This search uses MACE-MPA-0 in MACE 0.3.16 to find the share of Si replaced by Sn at which WSi2 (P6_222) reaches a lattice parameter c of 6.58 Å within 0.01 Å. The calculations can only be run at the following settings: 0, 2.78, 5.56 and 16.67 %.

The first run, at 0 %, gives 6.55 Å. With the starting setting at one extreme and its result too low, the remaining options all lay in one direction. Following that direction, 2.78 % was run next and gave 6.58 Å. This result meets the target within the tolerance, so we stopped the search at this point.